The strain along [11-20] under uniaxial stress at which Co4Si3Ge (R3) reaches a target volume per atom

The question is which strain along [11-20] under uniaxial stress gives Co4Si3Ge (R3) a volume per atom of 11.41 Å³, within 0.01 Å³. It is answered by calculations with PBE, carried out in GPAW 26.7.0. Calculations are available only at the following settings: -1, 0, +1 and +2 %.

Starting at 0 %, the result is 11.32 Å³. The next run uses +1 % and gives 11.37 Å³. This choice follows from the value so far being too low, since stretching a crystal usually gives it more volume. A linear estimate based on the last two runs gives about +1.8 %. Taking the nearest available setting, +2 %, the result is 11.43 Å³. Neither +1 % nor +2 %, which are neighbouring settings, gives a result within the tolerance, although the target of 11.41 Å³ lies between their values. The better of the pair is +2 %, giving 11.43 Å³. Interpolating linearly, the target would be met at about +1.7 %.